We are looking for a crystal with an elastic constant C11 of 342 GPa, within 20 GPa, among 12 crystals with the rock-salt structure. The elastic constant C11 of each candidate is calculated with PET-OMat-S in UPET 0.3.1, one by one.

Earlier calculations already give the mean nearest-neighbour distance of each candidate, as listed below.

\begin{tabular}{lr}
\hline
candidate & mean nearest-neighbour distance (Å) \\
\hline
HfN & 2.27 \\
ZrB & 2.45 \\
PbSb & 3.18 \\
AlN & 2.03 \\
YN & 2.45 \\
AlP & 2.53 \\
BeO & 1.83 \\
HgTe & 3.07 \\
HfB & 2.41 \\
TbBi & 3.18 \\
AlAs & 2.65 \\
NbC & 2.25 \\
\hline
\end{tabular}

For crystals with the rock-salt structure, earlier results show that mean nearest-neighbour distance and elastic constant C11 tend to move in opposite directions: a larger mean nearest-neighbour distance mostly means a lower elastic constant C11. We use this to pick the next candidate.

The search begins with PbSb, giving 79 GPa. The result is below the target, so we turn to a crystal with a smaller mean nearest-neighbour distance, namely YN (2.45 Å), which gives 305 GPa. The last two results, joined by a straight line, reach the target at a mean nearest-neighbour distance of about 2.33 Å. Among the remaining crystals, HfN is nearest with 2.27 Å, giving 522 GPa. Drawing a straight line through the last two points suggests a mean nearest-neighbour distance of roughly 2.42 Å. The nearest remaining candidate is HfB (2.41 Å), which gives 354 GPa. That settles it: this crystal is the one we were after.